Target: a mean nearest-neighbour distance of 1.9287 Å ± 0.0020 Å for BaAl2O4 (P6_322), by adjusting the share of Al replaced by Ga. Calculations: SevenNet-0+D3(BJ), SevenNet. Runs are restricted to 0, 25, 50, 75 and 100 %, and no other settings can be requested.

The search begins at 25 %, with a result of 1.9235 Å. This falls short of the target. A run at 75 % is needed to see which way to go, and it yields 1.9608 Å.

The target is bracketed by 25 % and 75 %. Running at 50 % yields 1.9292 Å. The result lies within the tolerance, and the search ends after three runs.